At which biaxial strain in the (010) plane does the maximum atomic spin moment of Ta2NbVO8 (Cmmm) reach 1.839 μB, within 0.010 μB? Calculations with PBEsol in VASP answer this. Only the values -3, -2, -1 and 0 % can be sampled in the calculations.

The first run, at 0 %, gives 2.029 μB. Run one used the outermost setting, and the value came out too high. The remaining settings are all on one side. The search moved to −1 %. This run gave 1.975 μB.

The last two runs, joined by a straight line, point to about −3.5 %. At −3 %, the nearest available setting, the result is 1.837 μB. The result is within the tolerance, so the search stops. In total we made three runs.